Screening crystals that contain gallium for a chosen value of the band gap

Among 10 crystals that contain gallium, we look for one with a band gap of 2.156 eV, within 0.100 eV. Each candidate is calculated in turn, using HSE06@PBE in GPAW. The geometries used here come from an earlier relaxation with PBEsol.

As a guide, the following table lists the mean atomic mass of each candidate, which is known beforehand.

\begin{tabular}{lrr}
\hline
candidate & structure & mean atomic mass (u) \\
\hline
Al2GaAsP2 & Cm & 43 \\
AlGaAg2As2I2 & C2 & 90 \\
AlGa3In8P12 & P1 & 64 \\
GaB2P3 & Imm2 & 31 \\
Al5GaP6 & Pm & 33 \\
Ga8SbAs6P & Pmm2 & 73 \\
Ga5As3P2 & Cm & 64 \\
NaGaH4 & P4\_2/nmc & 16 \\
GaIn5P6 & P3m1 & 69 \\
Ga4CO4 & Cmc2\_1 & 39 \\
\hline
\end{tabular}

Earlier results for crystals that contain gallium show that those with a higher mean atomic mass mostly have a smaller band gap. This guides the choice of the next candidate.

Our first choice is NaGaH4. Its band gap is 4.730 eV. The result lies above the target. We therefore move to AlGa3In8P12, with a higher mean atomic mass of 64 u, and obtain 1.683 eV. The result lies below the target. We therefore move to Al2GaAsP2, with a lower mean atomic mass of 43 u, and obtain 2.158 eV. Since the result lies within the tolerance, this is the crystal sought and no further candidates need checking.